**Finding a specified effective hole mass among crystals of space group C2/m**

Which of 12 crystals of space group C2/m has an effective hole mass of 0.249 mₑ, within 0.050 mₑ? We answer this by calculating one candidate at a time with PBE in FLEUR. We took the crystal structures from an earlier relaxation with PBEsol.

Earlier calculations already give the band gap for every candidate. These values are collected in the following table.

```
candidate    band gap (eV)
Y2InN3                1.58
YSc2Al3N6             0.71
Mg5Zn2O7              2.79
Lu3InN4               0.87
Y5InN6                0.64
Na2Al3AgO6            2.19
La8TeSe2SO8           2.23
Sc5GaN6               0.31
LiAu7O4               0.47
Si3CO8                3.10
Ga2In3N5              0.39
LiBiO3                1.16
```

For crystals of space group C2/m, earlier results indicate that the effective hole mass is mostly larger when the band gap is larger. The next candidate is chosen with this in mind.

1. We start with Si3CO8 and obtain an effective hole mass of 1.489 mₑ.
2. Since we are above the target, we move to a smaller band gap. YSc2Al3N6, at 0.71 eV, gives 0.291 mₑ.

This crystal is therefore the one we were looking for, and the search ends after two runs.